AlFe3 (Fm-3m): reaching a target magnetocrystalline anisotropy energy by varying the strain along [110] under uniaxial stress

This entry searches for the strain along [110] under uniaxial stress at which AlFe3 (Fm-3m) has a magnetocrystalline anisotropy energy of -0.0073 meV/atom, within 0.0010 meV/atom. All runs use PBEsol in VASP 6.6.1. Runs are available only at -0.75, 0, +0.75 and +1.5 %.

First run: 0 %, giving 0.0000 meV/atom. Too high. A second run at +1.5 % shows which way to go. It gives 0.0140 meV/atom.

A linear estimate from the last two runs puts the target at about -0.78 %. The next run is at -0.75 %, the nearest setting. Result: -0.0067 meV/atom. This meets the target of -0.0073 meV/atom. No further runs.